Goal: an in-plane stress of -1.100 GPa (within 0.100 GPa) for Zn2SO4 (P2/c), to be reached by adjusting the biaxial strain in the (001) plane. All runs used PBE+D3(BJ) in VASP. The runs were limited to -1.5, -0.75, +0.75 and +1.5 %. No other settings were possible.

First run at +0.75 %: 0.587 GPa. The value so far was too high. Since more stretching needs more tensile stress, the next run used -1.5 %, on the side this pointed to, and gave -1.149 GPa.

That met the target within the tolerance. The search was closed after two runs. By interpolation between the runs, the setting for exactly -1.100 GPa was about -1.436 %.